This search looks for a crystal with an ionisation energy of 6.15 eV, within 0.20 eV, among 12 films with (001) faces. Each candidate is calculated separately with PBEsol as implemented in Quantum ESPRESSO 7.5.

Values of mean nearest-neighbour distance for the candidates, as obtained in earlier calculations, are collected below.

```
candidate       crystal structure                     film  mean nearest-neighbour distance (Å)
ZrO2(001)                  P2_1/c                    5.2 Å                                1.983
HfTiO4(001)                  P2_1                   10.1 Å                                1.962
YTaO4(001)                   P2_1                   10.6 Å                                2.021
CsReN2F2(001)                C2/c                   12.2 Å                                1.989
Sc3Al2N5(001)                Immm                   15.2 Å                                2.070
Os3Te2Se4(001)                  –   9 Å, Te at the surface                                2.422
ZrTiO4(001)                  C2/m                   12.9 Å                                1.896
LiNbO3(001)                  C2/c                   19.6 Å                                1.901
SiO2(001)                P4_12_12                    8.8 Å                                1.591
Cs2RbBr3(001)                   –  10 Å, Cs at the surface                                3.422
PbSe(001)               rock salt                   12.3 Å                                2.864
RbLiF2(001)                  C2/c                    3.9 Å                                1.989
```

Earlier results for films with (001) faces show that those with a larger mean nearest-neighbour distance mostly have a lower ionisation energy. This guides the choice of candidates.

Starting with YTaO4(001), the calculated ionisation energy is 3.59 eV.

The result is too low. The next candidate therefore has a smaller mean nearest-neighbour distance: ZrTiO4(001), at 1.896 Å, which gives 8.29 eV.

From the last two results, a linear estimate locates the target at a mean nearest-neighbour distance of about 1.953 Å. HfTiO4(001), at 1.962 Å, is the closest candidate left and gives 4.46 eV.

With the value too low, the next choice is LiNbO3(001), whose mean nearest-neighbour distance of 1.901 Å is smaller. The calculation gives 6.27 eV.

This meets the target within the tolerance, and the crystal sought is thus identified.